At which biaxial strain in the (001) plane does Y3Si6N11 (P4bm) have a mean nearest-neighbour distance of 1.804 Å, to within 0.001 Å? We address this with PBEsol calculations in VASP. Runs were possible only at the settings -1.5, 0, +1.5 and +3 %.

The first run, at 0 %, gives 1.812 Å.

The result so far is too high. It is known that stretching a crystal usually moves its atoms apart. The next run therefore uses −1.5 %. It gives 1.805 Å. This is close enough to the target value of 1.804 Å. The search therefore ends.